Here we search for a volume per atom of 19.1 Å³, within 0.5 Å³, among 11 crystals of space group P6/mmm that contain oxygen. Candidates are calculated one at a time with PBE in the unnamed code. Before starting, here is the mean atomic mass of every candidate:

| candidate | mean atomic mass (u) |
|---|---|
| Al2Te2O | 65.0 |
| Be3CdO4 | 25.4 |
| BaTa3O2 | 118.7 |
| Ge2TeO3 | 53.5 |
| SbO5 | 33.6 |
| Ga2O | 51.8 |
| Te3O2 | 83.0 |
| Mg2O5 | 18.4 |
| Mg2SO | 24.2 |
| Sn2TeO2 | 79.4 |
| Zn3O4 | 37.2 |

Among crystals of space group P6/mmm that contain oxygen, earlier results show the volume per atom mostly rising with the mean atomic mass: a higher mean atomic mass usually means a larger volume per atom. This guides the search. First we calculate Al2Te2O and obtain 33.0 Å³. That is too high, so the next candidate should have a lower mean atomic mass: Mg2O5, with 18.4 u. It gives 17.0 Å³. A linear estimate gives a mean atomic mass of about 24.5 u for the target. The nearest remaining candidate is Mg2SO (24.2 u), which gives 19.0 Å³. That meets the target of 19.1 Å³ within the tolerance, so this is the crystal we wanted.